**Finding the strain along [010] under uniaxial stress that gives HfTiN (Cmmm) the wanted uniaxial stress**

To find the strain along [010] under uniaxial stress that brings the uniaxial stress of HfTiN (Cmmm) to 8.04 GPa, within a tolerance of 0.90 GPa, a sequence of PBEsol calculations was run with the unnamed code. In practice this question can only be addressed at -2.4, -1.2, +1.2 and +2.4 %, since these are the only settings at which runs are possible.

At -1.2 %, the initial calculation yields -4.79 GPa. The result so far was too low, and since more stretching needs more tensile stress, the next run used +1.2 %, which gave 4.36 GPa. A linear estimate based on the two latest runs gives roughly +2.2 %, and the calculation at the closest available setting, +2.4 %, returns 8.29 GPa. This value is within the tolerance of the target, so no further runs were needed, and the search was complete after three runs.